Finding the right biaxial strain in the (001) plane for a chosen mean nearest-neighbour distance in AlP (zinc blende)

The goal is a mean nearest-neighbour distance of 2.3699 Å for AlP (zinc blende), give or take 0.0020 Å. The question is what biaxial strain in the (001) plane gets there. We use PBE+D3 calculations in CP2K 2026.2 to find out. Runs were possible at a fixed set of settings only. These were -1.2, 0, +1.2 and +2.4 %.

The first run is at 0 %. It gives 2.3733 Å. It is known that stretching a crystal usually moves its atoms apart. With the value too high, the search turns to -1.2 %. The result there is 2.3636 Å. The best the search can offer is 0 %, with 2.3733 Å. It is not within the tolerance. The target of 2.3699 Å lies between the results for the neighbouring settings -1.2 % and 0 %. On a straight line between those results, it would be reached at about -0.4 %.